# Finding the biaxial strain in the (0001) plane that gives InSe (P-6m2) a target density

At which biaxial strain in the (0001) plane does the density of InSe (P-6m2) come to 5.70 g/cm³, within 0.01 g/cm³? To answer this, LDA calculations are run in CP2K at several settings. Only the settings -2.4, -1.6, -0.8 and 0 % can be computed.

The starting point is -1.6 %, and the result there is 5.81 g/cm³.
Because stretching a crystal usually lowers its density, and the value so far is too high, the workflow moves to 0 %. This run gives 5.70 g/cm³.
The search is complete after two runs, because this value is within the tolerance.